Among 12 crystals of three elements, one with an electronic permittivity of 7.650, within 0.200, is to be found. Candidates are calculated one at a time with r2SCAN in the unnamed code.

Known band gap of the candidates, from previous calculations:

\begin{tabular}{lr}
\hline
candidate & band gap (eV) \\
\hline
MgGa2Te4 (I-4) & 1.85 \\
Na2WO4 (spinel) & 5.71 \\
Y2C3N6 (C2/m) & 2.78 \\
NaSnP (P6\_3mc) & 0.88 \\
Al11InO17 (P6\_3/mmc) & 4.05 \\
Ge3SnS8 (C2) & 2.65 \\
HfSi3O8 (C222) & 5.38 \\
InAlN2 (C2/m) & 1.98 \\
La3YO6 (Cm) & 4.30 \\
CuPN2 (I-42d) & 2.13 \\
Mg4ClF7 (Pm) & 5.14 \\
SrTiO3 (R-3) & 4.13 \\
\hline
\end{tabular}

Among crystals of three elements, a larger band gap has mostly gone with a lower electronic permittivity in earlier results. The choice is guided by this. First candidate: NaSnP. Result: 8.976. Since the last value exceeds the target, a candidate with a larger band gap is chosen. MgGa2Te4 (1.85 eV) gives 7.571. With this, a crystal matching the target of 7.650 is identified. The search ends here.